Finding a suitable electron affinity among films that contain selenium

The task was to find which of 9 films that contain selenium had an electron affinity of 3.48 eV, within 0.06 eV. The electron affinity was calculated with PBEsol in Quantum ESPRESSO for one candidate at a time. For each candidate, the mean nearest-neighbour distance was known from earlier calculations. The values were as follows.

```
candidate          crystal structure                     film  mean nearest-neighbour distance (Å)
HgSe(110)                zinc blende                   13.1 Å                                2.598
Hf2Ti2SeO7(100)                    –   8 Å, Se at the surface                                1.946
Pb2TeSe(010)                  Pmc2_1                   15.0 Å                                2.954
Sc2SeSO(11-20)                P6_3mc                    5.3 Å                                2.238
Pb5SeS4(11-20)                  R-3m                    8.4 Å                                2.737
Sn4PbSe5(110)                 I4/mmm                   12.0 Å                                2.802
Ti5Se2O8(001)                      –  12 Å, Se at the surface                                1.993
Ge2SnTe2Se(11-20)               P3m1                    6.3 Å                                2.652
ZnCd2SeS2(010)                  Imm2                   12.2 Å                                2.394
```

Earlier results showed a trend for films that contain selenium: those with a larger mean nearest-neighbour distance mostly had a smaller electron affinity. This guided which candidate was tried. The first candidate was Sn4PbSe5(110), with a calculated electron affinity of 3.70 eV. Since the result was above the target, I moved to a larger mean nearest-neighbour distance and took Pb2TeSe(010) (2.954 Å). This gave 3.46 eV. This crystal was therefore the one sought, found after two runs.